The search looks for the pressure that brings the mean nearest-neighbour distance of LiCdH2 (P4/mmm) to 2.08 Å within 0.01 Å, using r2SCAN calculations in GPAW. Only the settings 0, 2.5, 5 and 10 GPa are available for runs.

Starting at 5 GPa, the result is 2.05 Å.

The value is too low, and pressure usually brings the atoms closer together. The next setting is therefore 2.5 GPa, with a result of 2.07 Å. This is within the tolerance, so the search ends.